Goal: find the isotropic strain at which the energy above the undeformed crystal of SnO (P4/nmm) reaches 17 meV/atom, within 1 meV/atom. Calculations with PBEsol in the unnamed code. Runs are possible only at -3, -2.4, -1.8, -1.2 and −0.6 %.

At −0.6 % the result is 1 meV/atom.

Current result: too low. Because the energy rises as the crystal is deformed further, −1.2 % is the setting to try next. The run gives 4 meV/atom.

The last step helped but fell short. Going on to −1.8 % gives 9 meV/atom.

The step went the right way but too little. At −2.4 % the result is 17 meV/atom.

That meets the target of 17 meV/atom within tolerance. Search closed after four runs.

The table below lists every run from this entry in order of execution.

| strain (%) | energy above the undeformed crystal (meV/atom) |
|---|---|
| −0.6 | 1 |
| −1.2 | 4 |
| −1.8 | 9 |
| −2.4 | 17 |